**Biaxial strain in its plane required for a target band gap in PbSe (single layer)**

For PbSe (single layer), runs with LAK in VASP were used to locate the biaxial strain in its plane that gives a band gap of 1.889 eV ± 0.008 eV. Before the present calculations, each structure was relaxed with PBEsol. Calculations are available only at the following settings: 0, +1.2, +2.4 and +4.8 %.

At +4.8 %, the initial calculation yields 2.000 eV. A value that is too high at the outermost setting leaves only one direction open. This was the outcome of the first run, and the search continued with +2.4 %, which gave 1.931 eV.

On a straight line through the last two results, the target lies at approximately +0.9 %. At +1.2 %, the closest available setting, the value is 1.889 eV. This value lies within the tolerance of the target, and the search stops after three runs.

The following table gives all runs described above, in the order in which they were made.

| strain (%) | band gap (eV) |
|---|---|
| 4.8 | 2.000 |
| 2.4 | 1.931 |
| 1.2 | 1.889 |